We searched 10 crystals of two elements for an elastic constant C44 of 51 GPa within 2 GPa, running PBEsol in VASP on one candidate at a time.

From earlier calculations, the candidates had the following values of volume per atom:

```
candidate    structure  volume per atom (Å³)
B2S3            P3_121                 17.45
Mg4N             Pm-3m                 16.85
WO2             rutile                 11.00
MgTe         rock salt                 25.76
MgAu         CsCl type                 17.27
PdRu             P-3m1                 13.93
YIn          CsCl type                 25.41
TiAl          I4_1/amd                 15.97
NaBi            P4/mmm                 27.79
NiN        zinc blende                  9.70
```

For crystals of two elements, a larger volume per atom had mostly come with a lower elastic constant C44 in earlier results, so the search followed that trend.

We started with WO2, which gave 155 GPa.

The result was above the target, so NaBi came next, at a larger volume per atom of 27.79 Å³. It gave 13 GPa.

A straight line through the last two results put the target at a volume per atom of about 23.30 Å³. Of those left, YIn came nearest, at 25.41 Å³, and gave 51 GPa.

This crystal was the one sought, which ended the search.